Matching a wanted elastic constant C11 within crystals of two elements

I searched 16 crystals of two elements for an elastic constant C11 of 425.3 GPa, with a tolerance of 20.0 GPa, calculating one candidate at a time with r2SCAN in VASP. The table below lists the volume per atom of every candidate, as known from earlier calculations.

| candidate | volume per atom (Å³) |
|---|---|
| CdSe (wurtzite) | 28.93 |
| MgO (zinc blende) | 11.83 |
| TaV2 (cubic Laves) | 14.96 |
| Mg2Cu (antifluorite) | 20.15 |
| GeO2 (P4_2/mnm) | 9.35 |
| Cs3Sr (Cu3Au type) | 98.00 |
| WC (rock salt) | 10.44 |
| AlN (wurtzite) | 10.38 |
| SnC (P6_3mc) | 16.09 |
| ZrN (rock salt) | 12.07 |
| GeC (zinc blende) | 11.94 |
| RuGe2 (I4/mcm) | 15.53 |
| Bi2O3 (P-3m1) | 15.36 |
| Al2Ir (antifluorite) | 16.69 |
| YBi (rock salt) | 31.70 |
| CsBr (CsCl type) | 40.46 |

I chose the next candidate using a trend from earlier results: for crystals of two elements, a larger volume per atom mostly means a lower elastic constant C11.

1. The first candidate is Al2Ir, and its elastic constant C11 comes out as 207.8 GPa.
2. To bring the value up, AlN is chosen for its smaller volume per atom (10.38 Å³). Result: 411.8 GPa.

This crystal is the one I was searching for.